For NaFeO2 (C2/m), the biaxial strain in the (001) plane was sought at which the calculated density equals 4.197 g/cm³ within 0.009 g/cm³. All runs used PBE in VASP. At -1.5, -0.75, 0, +0.75 and +1.5 %, and at no other setting, runs could be performed.

The search begins at 0 %, where the result is 4.238 g/cm³. Because stretching a crystal usually lowers its density, a result that is too high points to +0.75 % as the next setting. That run gives 4.192 g/cm³. This lies within the tolerance, so the search ends here. Between the runs, interpolation gives about +0.668 % as the setting for exactly 4.197 g/cm³.